At which shear strain between [001] and [110] does the band gap of CaSe (rock salt) reach 2.432 eV, to within 0.005 eV? Calculations with r2SCAN in GPAW 26.7.0 can answer that. The search is confined to 0, +1.12, +2.25 and +3.38 %, as these are the only settings at which runs can be made.

Starting at 0 %, the calculation gives 2.539 eV. With the first run at a limit of the range and its value too high, the remaining candidates all lie on one side. Trying +2.25 % next gives 2.471 eV. The last two points, joined by a straight line, suggest about +3.5 %. Taking the nearest setting, +3.38 %, the result is 2.435 eV. This lands close enough to the target of 2.432 eV, and the search stops there.